Finding the shear strain between [1-100] and [0001] that gives Mg2GeSnO6 (R3) a wanted mean nearest-neighbour distance

Using rigid-ion Morse in LAMMPS 22 Jul 2025, the mean nearest-neighbour distance of Mg2GeSnO6 (R3) is calculated at several values of the shear strain between [1-100] and [0001] until it comes to 1.926 Å, within 0.001 Å. The available settings are 0, +2.25, +4.5 and +6.75 %. Runs at other values are not possible.

At 0 % the result is 1.937 Å. Next run: +2.25 %, which gives 1.934 Å. It was chosen because the first run used a setting at one end of the range and gave too high a value, so all remaining candidates lie on one side. The linear estimate from the last two runs is about +8.2 %. The nearest setting that can be used is +6.75 %. It gives 1.926 Å. That is close enough to the target 1.926 Å, and the search ends after three runs.